### Screening films that contain cadmium by ionisation energy

Using the unnamed code with r2SCAN, the ionisation energy is calculated for one candidate at a time, to find which of 9 films that contain cadmium has a value of 4.631 eV, within 0.070 eV.

For each candidate, the band gap has been calculated before, and the values are given in the table below.

```
candidate,crystal structure,film,band gap (eV)
Mg2CdSeS2(100),Cmc2_1,12.3 Å,3.1
MgCdSeS(11-20),P3m1,12.5 Å,2.6
Mg2CdHgTe4(11-20),P3m1,4.6 Å,2.6
ZnCd4Te4Se(100),I-4m2,4.5 Å,2.2
MgZn2Cd3O6(10-10),P31m,10.1 Å,1.3
CdPb4Te5(110),I4/m,14.2 Å,0.9
Cd4TeS3(11-20),R-3m,7.8 Å,0.6
Cd2Ge2BiAs3(110),–,"8 Å, Bi at the surface",0.5
Mg2Cd2HgTeSe4(100),C2,4.8 Å,1.6
```

Previous results for films that contain cadmium indicate that the ionisation energy is mostly higher where the band gap is larger. This relation guided the search.

Starting with MgZn2Cd3O6(10-10), the ionisation energy comes out as 5.937 eV.

The value is too high. The next choice is therefore Cd2Ge2BiAs3(110), which has a smaller band gap of 0.5 eV, and its result is 4.590 eV.

With this value inside the tolerance, this crystal is the one that was looked for.